To find the pressure that brings the volume per atom of Si2Bi2O (I4/mmm) to 29.9 Å³ (within 0.1 Å³), a series of PBE calculations was run in Quantum ESPRESSO. Only the following settings can be checked: 0, 1, 2 and 3 GPa.

A first calculation at 2 GPa returns 29.2 Å³. The value so far is too low. Since pressure lowers the volume per atom, the next run moves to 0 GPa, which gives 30.7 Å³. The next setting comes from a straight line through the last two runs, which hits the target at roughly 1.1 GPa. Nearest available is 1 GPa, with 29.9 Å³. The result meets the target (29.9 Å³) within tolerance. Search complete.